The question here is at which biaxial strain in the (100) plane the volume per atom of SnO2 (rutile) reaches 12.39 Å³, within 0.01 Å³. We answer it with optB88-vdW calculations in VASP. You can choose from -1, 0, +1 and +2 %. Other settings cannot be run.

Our first setting is 0 %, which gives 12.48 Å³. We know that stretching a crystal usually gives it more volume. With the current value too high, the workflow steps to −1 % and obtains 12.39 Å³. This is within the tolerance of the target, so the search stops here.